Which of 10 crystals of the Cu3Au type has a lattice parameter a of 4.3628 Å, within 0.0300 Å? The lattice parameter a is calculated for one candidate at a time, with PBEsol in SIESTA 5.4.2.

Each candidate is listed here with its mean atomic mass, which needs no new calculation.

```
candidate,mean atomic mass (u)
TaGa3,97.5
ScPd3,91.1
V3Ag,65.2
LiIn3,87.8
LuAl3,64.0
ZnAg3,97.2
LuIn3,129.9
Cu3Ge,65.8
LuGa3,96.0
In3Pd,112.7
```

Earlier results indicate that, for crystals of the Cu3Au type, the lattice parameter a is mostly larger where the mean atomic mass is higher. The choice of candidates follows this pattern.

1. First in line is TaGa3, with a calculated value of 3.9851 Å.
2. The result lies below the target. The next candidate therefore has a higher mean atomic mass: LuIn3, at 129.9 u, which gives 4.5275 Å.
3. Next comes In3Pd, whose mean atomic mass of 112.7 u is closest to the linear estimate of 120.1 u. Its result is 4.3663 Å.

This crystal is the one that was looked for, and the search ends here.